# Determination of the pressure at which Zr2Pb3O7 (I4/mmm) attains a target lattice parameter c

Target: a lattice parameter c of 21.02 Å (tolerance 0.03 Å) for Zr2Pb3O7 (I4/mmm), adjusted through the pressure. Method: MACE-MPA-0, MACE 0.3.16. The computed settings are restricted to 0, 3, 6 and 12 GPa.

Starting at 0 GPa, the calculation gives 21.15 Å.

The result is too high. The side of the next step is fixed by the fact that pressure usually shortens the lattice parameters, and the run at 6 GPa gave 20.89 Å.

Drawing a straight line through the last two points places the target at about 3.0 GPa. The run at 3 GPa, the nearest available setting, gives 21.01 Å.

This is within the tolerance, and the search ends after three runs.